# Finding the biaxial strain in the (001) plane that gives ZrCuSiAs (P4/nmm) a target volume per atom

For ZrCuSiAs (P4/nmm), we look for the biaxial strain in the (001) plane giving a volume per atom of 15.92 Å³, accepting results within 0.03 Å³. The calculations use PBEsol in VASP. Calculations can be carried out only at -2, -1, 0, +1 and +2 %, so any answer is restricted to these settings.

A first calculation at +2 % returns 16.08 Å³.

Because stretching a crystal usually gives it more volume and the current value is too high, the workflow selects 0 % as the next setting. It returns 15.75 Å³.

A linear estimate from the last two results puts the target at roughly +1.0 %, so the next run is at +1 %. It gives 15.92 Å³.

That is within the tolerance of the target value, and no further runs are needed.